A mean nearest-neighbour distance of 2.4328 Å, within 0.0005 Å, was sought for GaInSeS (single layer) by varying the biaxial strain in its plane. All runs were performed with PBEsol in GPAW. Calculations can be performed only at the following settings: -0.75, 0, +0.75 and +1.5 %.

A first run was made at 0 % and gave 2.4343 Å. Because stretching a crystal usually moves its atoms apart, a value that is too high indicates on which side the next setting should lie. Accordingly, -0.75 % was tried, with a result of 2.4317 Å. The search was concluded without success. Neighbouring settings -0.75 % and 0 % give results on either side of 2.4328 Å, but outside the tolerance. A linear estimate puts the target at roughly -0.43 %, while the best available result is 2.4317 Å, for -0.75 %.